Using PBE in VASP, I searched for the biaxial strain in the (0001) plane at which Ti2Ta2NbC5 (R3m) has a density of 9.37 g/cm³, to within 0.01 g/cm³. The available runs cover -1.5, -1, -0.5 and 0 % and nothing in between.

I start at 0 % and get 9.35 g/cm³. At this point the value was too low, and it is known that stretching a crystal usually lowers its density. Following that, I tried −1 %, which gave 9.48 g/cm³. The target lies between the results at −1 % and 0 %, so I run −0.5 %, between them. It gives 9.41 g/cm³. This search has no successful setting. Between the neighbouring settings −0.5 % and 0 % the result passes the target of 9.37 g/cm³, but neither run lands within the tolerance. I record 0 %, at 9.35 g/cm³, as the closest. A straight line between the two results crosses the target at about −0.17 %.